Which of 13 crystals that contain scandium has a minimum direct gap of 1.49 eV, within 0.10 eV? We calculate the minimum direct gap one candidate at a time with PW91 in Quantum ESPRESSO. Before these calculations, PBEsol relaxes the crystal structures. The mean atomic mass is known beforehand for every candidate, as the table shows.

| candidate | structure | mean atomic mass (u) |
|---|---|---|
| ScZnAlO4 | R3m | 28.8 |
| YScO3 | P6_3/mmc | 36.4 |
| ScAlGaN3 | P3m1 | 30.6 |
| KScTi2O6 | I-42m | 27.6 |
| ScBN2 | P3m1 | 20.9 |
| Sc2Al2InN5 | Immm | 32.9 |
| YSc3Ga3In2N9 | P31m | 43.8 |
| Y2Sc2InN5 | I4mm | 45.3 |
| YScAlN3 | P3m1 | 33.8 |
| Sc2O3 | P-3m1 | 27.6 |
| Y3Sc2GaN6 | P3m1 | 42.5 |
| ScGaN2 | P3m1 | 35.7 |
| ScInN2 | P3m1 | 46.9 |

Earlier results on crystals that contain scandium guide the search. In that group, crystals whose mean atomic mass is higher mostly have a smaller minimum direct gap. The first candidate is Sc2O3, and its minimum direct gap comes out as 3.93 eV. The result exceeds the target. Next comes ScInN2, whose mean atomic mass is higher at 46.9 u, and it yields 1.47 eV. With 1.47 eV, ScInN2 answers the question after two runs.